To find the share of S replaced by Se that brings the lattice parameter a of CdS (zinc blende) to 5.967 Å, within a tolerance of 0.010 Å, a sequence of WC calculations was run with SIESTA. It should be kept in mind that the available settings are limited to 0, 25, 50, 75 and 100 %.

The search begins at 0 %, where the result is 5.806 Å. A value that is too low at the very end of the range leaves only the settings on one side to be tried, and the search accordingly moved to 50 %, where the result was 5.932 Å.

Drawing a straight line through the last two points suggests roughly 64 %, so the run is made at the nearest setting, 75 %, which yields 5.997 Å. No available setting satisfies the target of 5.967 Å. The results for the adjacent settings 50 % and 75 % lie on either side of it without coming within the tolerance, and the nearer of them, 75 %, gives 5.997 Å. Interpolating linearly between the two suggests that the target would be reached at about 63 %.